# Search among crystals that contain lithium for a target elastic constant C11

This section records a search among 13 crystals that contain lithium for one with an elastic constant C11 of 141.78 GPa, within 7.00 GPa. Each candidate was calculated in turn with SevenNet-0 in SevenNet 0.13.0. I start from the mean nearest-neighbour distances obtained in earlier calculations, which the table below gives for each candidate.

| candidate | structure | mean nearest-neighbour distance (Å) |
|---|---|---|
| Na2Li2TeSe | R3m | 2.856 |
| CaLi2MgP2O8 | P-3 | 1.718 |
| LiHf5 | P-62m | 2.982 |
| LiGa2 | P6/mmm | 2.693 |
| LiLa3In4 | I4mm | 3.198 |
| LiMn6In3Sb3 | P-6m2 | 2.712 |
| Li3LaBiP | P3m1 | 2.710 |
| Li2GaBC2 | P-6m2 | 1.980 |
| LiSn2BiO6 | R3 | 2.116 |
| Cs2LiFeF6 | P-3m1 | 2.226 |
| LiGaS2 | R3m | 2.274 |
| Li2NbVO6 | R-3 | 1.933 |
| LiBiTe2 | R-3m | 3.066 |

For crystals that contain lithium, earlier results indicate that a larger mean nearest-neighbour distance mostly goes with a smaller value of elastic constant C11, and I chose the candidates with this in mind. For the first candidate, LiBiTe2, the elastic constant C11 is 55.00 GPa. That is too low, so I turned next to a crystal with a smaller mean nearest-neighbour distance: LiGaS2, whose mean nearest-neighbour distance is 2.274 Å. It gives 62.77 GPa. Too low, so I looked for a smaller mean nearest-neighbour distance and took CaLi2MgP2O8 (1.718 Å). The result is 144.56 GPa. This crystal meets the target of 141.78 GPa, and I ended the search here.